Problem: at which pressure does the lattice parameter c of FeS2 (Pnnm) reach 3.26 Å, within 0.01 Å? Calculations with PET-OMAD-S in UPET 0.3.1 answer this. The calculations are restricted to the settings 0, 5, 10 and 15 GPa.

Starting at 0 GPa gives 3.35 Å. The last result is too high, and pressure usually shortens the lattice parameters. Accordingly, 5 GPa is tried next. It yields 3.31 Å. A straight line through the last two runs reaches the target at about 11.3 GPa. The nearest available setting is 10 GPa, which gives 3.28 Å. A line through the last two points meets the target at about 13.3 GPa. The run at 15 GPa, the nearest setting, yields 3.26 Å. The result lies within the tolerance, and the search stops here, after four runs.